### Biaxial strain in the (001) plane required for a target mean nearest-neighbour distance in B2PN (P-4m2)

Search over biaxial strain in the (001) plane for B2PN (P-4m2). Goal: mean nearest-neighbour distance 1.725 Å ± 0.001 Å. Each run uses PBE+D3 in CP2K 2026.2. Runs are available only at -2.4, -1.6, -0.8 and 0 %.

First run, at 0 %: 1.734 Å.

Current result: too high. Because stretching a crystal usually moves its atoms apart, the search moves to -0.8 %. Result: 1.725 Å. This is within tolerance. The search ends.